For Ba2HfTiO6 (P4/mmm), the question is which biaxial strain in the (001) plane gives a volume per atom of 13.584 Å³, to within 0.030 Å³. It is answered with PET-MAD-S 1.6 calculations in UPET 0.3.1. Runs can be performed only at -0.75, 0, +0.75 and +1.5 %.

A first run at 0 % yields 13.645 Å³.

-0.75 % is chosen next because the value is too high and stretching a crystal usually gives it more volume. It gives 13.497 Å³. The target of 13.584 Å³ sits between the results for -0.75 % and 0 %, two neighbouring settings, and neither is close enough. 0 % gives the nearer value, 13.645 Å³. A linear fit between the two suggests about -0.31 %.